For ZrPtSn2Se4S4 (single layer), the electron affinity should reach 5.00 eV, within 0.01 eV. The strain along the line at right angles to a shortest lattice vector under uniaxial stress needed is found with PBE0@PBE in GPAW. Before these calculations, all structures had been relaxed with r2SCAN. Calculations are available only at 0, +0.75, +1.5 and +3 %.

Starting at 0 %, the value is 4.95 eV. Too low at the end of the range: the first run leaves only one side to search. Running +1.5 % next gives 5.05 eV. A linear estimate from the last two runs puts the target near +0.75 %. The closest available setting is +0.75 %, which gives 5.00 eV. That lies close enough to the target of 5.00 eV, and the search stops here.